The question in this part is which of 10 crystals that contain tungsten has a formation energy of −0.271 eV/atom, within 0.030 eV/atom, where the formation energy is calculated for one candidate at a time with PBEsol in VASP 6.6.1. Since the mean atomic mass is already available for every candidate, it is given in the following table.

| candidate | structure | mean atomic mass (u) |
|---|---|---|
| TaWMoAs3 | Amm2 | 114 |
| CsW2S6 | Fd-3m | 77 |
| Nb2WCN2 | I4mm | 68 |
| CuW | Pmma | 124 |
| TiIr2W | Pmm2 | 154 |
| Ag3Ir3W4Mo2 | Pm | 152 |
| Pt2WTe6 | C2/m | 149 |
| Hf5W3Si6Ge2 | Pmm2 | 110 |
| Ta2V2WC5 | R-3m | 71 |
| ZrWO5 | I4mm | 51 |

Earlier results for crystals that contain tungsten show that those with a higher mean atomic mass mostly also have a higher formation energy, and this trend was used to guide the choice of candidates.

1. The first calculation was done for Nb2WCN2, and the result is −0.639 eV/atom.
2. The result is too low, which points to a higher mean atomic mass. The next candidate is therefore CsW2S6, with a mean atomic mass of 77 u, and it gives −0.455 eV/atom.
3. This is too low, so the next candidate should have a higher mean atomic mass: Hf5W3Si6Ge2, with a mean atomic mass of 110 u, which gives −0.292 eV/atom.

Since this result lies within the tolerance, this crystal is the one being looked for, and the search was complete after three runs.